## Tuning the in-plane stress of MgSiO3 (R3c) by biaxial strain in the (0001) plane

At which biaxial strain in the (0001) plane does the in-plane stress of MgSiO3 (R3c) come to -13.842 GPa, within 1.000 GPa? We answer this with calculations using MACE-MPA-0 in MACE. The setup permits runs at -2.4, -1.2, +1.2 and +2.4 %. No intermediate or further settings enter the calculation.

We begin with a run at +1.2 %. It gives 6.288 GPa. So far the value is too high. We know that more stretching needs more tensile stress. The next run therefore uses -1.2 % and returns -6.775 GPa. A straight line through the last two runs reaches the target at about -2.5 %. The nearest available setting is -2.4 %, and it gives -14.089 GPa. The value falls within the tolerance. We stop the search.